The task is to find which of 8 crystals that contain silver has a minimum direct gap of 0.956 eV, within 0.050 eV. The minimum direct gap is calculated for one candidate at a time, with r2SCAN in VASP 6.6.1.

For each candidate, the mean atomic mass is known in advance, as the following table shows.

```
candidate	structure	mean atomic mass (u)
AlGa3Ag4Te8	C2	106
CdAg2SiS4	I-42m	61
ScTlAg2S4	I-4	74
CdAg2GeS4	Pmn2_1	66
TiAlAgTe4	I-4	99
AlGaAg2O4	P-3m1	47
LiAg3Cl4	P-43m	59
Ag5Br4F	I4/mmm	88
```

For crystals that contain silver, earlier results indicate that the mean atomic mass and the minimum direct gap mostly move in opposite directions, with a higher mean atomic mass going with a smaller minimum direct gap. We let this guide the search.

Beginning with LiAg3Cl4, we find a minimum direct gap of 2.325 eV.

Since the result is above the target, we turn to a crystal with a higher mean atomic mass, namely TiAlAgTe4 (99 u). It gives 1.216 eV.

The result is too high, so we pick AlGa3Ag4Te8, which has a higher mean atomic mass of 106 u. Its calculation gives 0.875 eV.

After three runs, the search stops without finding the crystal it was meant to find. The rule behind the search and the values obtained so far place the wanted mean atomic mass between 99 u and 106 u, but no remaining candidate has a mean atomic mass in that range. Of the crystals computed, AlGa3Ag4Te8 came closest, with 0.875 eV.